# Matching a prescribed substitution energy within phosphorus-doped crystals

Which of 8 phosphorus-doped crystals has a substitution energy of 1.48 eV, to within 0.20 eV? The substitution energy is obtained candidate by candidate from SevenNet-0 calculations in SevenNet 0.13.0.

The table below lists the change in volume per atom of each candidate, taken from earlier calculations.

```
candidate    crystal structure                                                               defect  change in volume (%)
SiGe5                     P3m1                                            P-doped, cell of 36 atoms                  -0.1
SiGe2Sn                  P-4m2                                            P-doped, cell of 32 atoms                  -0.6
BaGeB2O6                   R-3                                            P-doped, cell of 40 atoms                   3.3
Al4C3                     R-3m  P-doped, +1.5% biaxial strain in the (0001) plane, cell of 28 atoms                   2.3
La2O3                    P-3m1  P-doped, +1.5% biaxial strain in the (0001) plane, cell of 30 atoms                   3.5
TaNO                    P2_1/c                                            P-doped, cell of 24 atoms                   2.1
Mg2Zn3CdO6                P3m1                                            P-doped, cell of 36 atoms                   2.4
Zr2Sn2Se3S5                 Cm                                            P-doped, cell of 24 atoms                   0.1
```

Earlier calculations on phosphorus-doped crystals indicate that change in volume per atom and substitution energy mostly rise together: a larger change in volume per atom usually accompanies a higher substitution energy. The candidates are chosen accordingly.

The search begins with P-doped SiGe5, whose substitution energy comes out as 0.06 eV. This is too low, so a crystal with a larger change in volume per atom is taken next: P-doped Zr2Sn2Se3S5, whose change in volume per atom is 0.1 %. It gives 1.39 eV. This crystal thus meets the target of 1.48 eV within the tolerance and ends the search after two runs.